The question was which of 15 crystals that contain potassium would give a band gap of 5.2 eV, with a tolerance of 0.2 eV. Candidates were calculated one after the other with PBE in FLEUR MaX-R8.1. All structures used here had first been relaxed with PBEsol. The mean atomic mass of each candidate was already known and is listed below.

| candidate | mean atomic mass (u) |
|---|---|
| K2TeBr3Cl3 (R3m) | 61.32 |
| RbKAu2 (Heusler) | 129.63 |
| KIn9Co2 (P6/mmm) | 99.20 |
| K2SnCl6 (Fm-3m) | 45.51 |
| K2TeCl6 (Fm-3m) | 46.50 |
| KBaH3 (cubic perovskite) | 35.89 |
| K2S (antifluorite) | 36.75 |
| K2NaCl3 (P-3m1) | 34.59 |
| K4HgAs2 (R-3m) | 72.40 |
| K2AuBiI6 (Fm-3m) | 124.55 |
| RbKMg2F6 (P4/mmm) | 28.72 |
| K9Te3HF2 (P-3m1) | 51.58 |
| KTiPBr (R3m) | 49.46 |
| KIO3 (R3m) | 42.80 |
| K2InAgF6 (Fm-3m) | 41.49 |

Among crystals that contain potassium, earlier results indicated that the band gap was mostly smaller where the mean atomic mass was higher. The search was guided by this. The search began with K2S. Its band gap was calculated as 2.5 eV. Because the last result was too low, RbKMg2F6, with a lower mean atomic mass of 28.72 u, was calculated next and gave 7.3 eV. A linear estimate based on the last two results gave a mean atomic mass of about 32.23 u. K2NaCl3, with 34.59 u, came nearest of the candidates left and gave 5.2 eV. This was the crystal we had been looking for, and the search ended there.